We have 10 crystals of space group Immm and want one whose maximum zone-centre phonon frequency without LO shift is 500 cm⁻¹, plus or minus 20 cm⁻¹. One candidate at a time, we calculate it with MACE-MPA-0+D3(BJ) in MACE.

We can start from what earlier calculations tell us, namely the bulk modulus of each candidate:

| candidate | bulk modulus (GPa) |
|---|---|
| SrCd2O3 | 96 |
| Mg2SnSe3 | 61 |
| SrZn2O3 | 127 |
| SrCa2O3 | 88 |
| YSc2In2N5 | 184 |
| YAl4N5 | 225 |
| YIn4N5 | 171 |
| Li2AgCl3 | 42 |
| Si3SnO8 | 262 |
| Mg2SnTe3 | 46 |

For crystals of space group Immm, the bulk modulus and the maximum zone-centre phonon frequency without LO shift have mostly risen together in earlier results: a higher bulk modulus, a higher maximum zone-centre phonon frequency without LO shift. That tells us where to look next.

1. For the first run we take YAl4N5 and get 768 cm⁻¹.
2. Too high. We go to a lower bulk modulus and take SrZn2O3, whose bulk modulus is 127 GPa. That gives 539 cm⁻¹.
3. The linear estimate says a bulk modulus of about 110 GPa. The best match left is SrCd2O3, with 96 GPa, and it comes out at 509 cm⁻¹.

This result falls within the tolerance, which makes this crystal the one being looked for.